Matching a chosen effective hole mass within a set of crystals that contain aluminium

The question here is which of 9 crystals that contain aluminium has an effective hole mass of 0.33 mₑ, within 0.03 mₑ. We calculate the effective hole mass one candidate at a time, with LDA in Quantum ESPRESSO.

Here is the band gap for each candidate, as found in earlier calculations.

| candidate | structure | band gap (eV) |
|---|---|---|
| Al3InSb4 | P-43m | 0.857 |
| Al2InAs3 | Imm2 | 1.050 |
| Al4SbAs3 | P-43m | 0.645 |
| NbAlPb2O6 | Pmm2 | 1.352 |
| AlB2N3 | Cmc2_1 | 4.762 |
| YAlN2 | P3m1 | 1.881 |
| ScAl2GaN4 | P3m1 | 2.857 |
| AlIn2P3 | Imm2 | 1.300 |
| Al2InSb3 | Imm2 | 0.856 |

Among crystals that contain aluminium, a larger band gap has mostly gone with a larger effective hole mass in earlier results, and the search uses this to choose candidates.

First up is Al3InSb4. The calculation gives an effective hole mass of 0.15 mₑ. That is too low, so we move to a crystal with a larger band gap: NbAlPb2O6, at 1.352 eV. It gives 0.45 mₑ. Drawing a straight line through the two latest results, we expect the target near a band gap of 1.154 eV. The closest remaining candidate is Al2InAs3 (1.050 eV), which gives 0.17 mₑ. A straight line through the last two results puts the target at a band gap of about 1.223 eV. Of the candidates left, AlIn2P3 comes nearest with 1.300 eV, and it gives 0.22 mₑ. The search ends here without a match. Based on the results so far and the rule that guided the search, the wanted crystal should have a band gap between 1.300 eV and 1.352 eV, but none of the untried candidates falls in that range. The closest result came from AlIn2P3, at 0.22 mₑ.